Which share of Zn replaced by Cd brings ZnTe (zinc blende) to the target gap between filled and empty levels?

Using MS-PBEl in VASP 6.6.1, we look for the share of Zn replaced by Cd at which ZnTe (zinc blende) has a gap between filled and empty levels of 1.36 eV, give or take 0.01 eV. All calculations start from structures relaxed with HSE06. We can only run the calculation at 0, 3.7, 6.25 and 12.5 %.

The first run, at 3.7 %, gives 1.33 eV. This is below the target, and one point is not enough to show which way to move. A second run at 12.5 % gives 1.23 eV. A straight line through the last two runs reaches the target at about 1.1 %. The nearest available setting is 0 %, which gives 1.36 eV. That is inside the tolerance for a target of 1.36 eV, so we stop after three runs.